For GaInCu2O4 (P-3m1), which share of Ga replaced by Sc gives a lattice parameter c of 11.645 Å, to within 0.002 Å? Calculations with MACE-MPA-0, run in MACE 0.3.16, will tell us. The runs are restricted to 0, 33.3, 66.7 and 100 %, and no other settings can be used.

We start at 0 %, which gives 11.660 Å. At the extreme setting the value is too high. With no setting further out to try, the search has to continue on the opposite side, and 66.7 % is the next candidate. Its result is 11.620 Å.

From a straight line through the two most recent points, the target lies near 25 %. At 33.3 %, the nearest available setting, the result is 11.644 Å. This result is close enough to the target, so no further runs are needed.